Finding a crystal with the wanted Fermi velocity among crystals of space group P2/m

This search covers 12 crystals of space group P2/m. The goal is a Fermi velocity of 6.98 ×10⁵ m/s within 0.20 ×10⁵ m/s, and we calculate candidates one at a time using PBEsol in Quantum ESPRESSO. The table below lists the volume per atom for each candidate, taken from earlier calculations.

```
candidate,volume per atom (Å³)
NbMo3,15.815
Mn2CoNi,10.165
AlCu2Pt,12.965
AgAuPt2,15.735
NbW3,16.060
CoNi2Pd,11.626
CoNiPd2,12.776
Ni2AgAu,13.753
AlCu2Ag,13.532
WMo3,15.393
NiIrRu2,12.904
Ni2PdPt,12.851
```

Past results for crystals of space group P2/m point the way: a larger volume per atom has mostly come with a higher Fermi velocity, and the choice follows from that. To start, we calculate NbW3 and get 7.88 ×10⁵ m/s. The value lies above the target, and WMo3, whose volume per atom of 15.393 Å³ is smaller, is tried next. The result is 7.09 ×10⁵ m/s. With that, the crystal we were after is found, after two runs.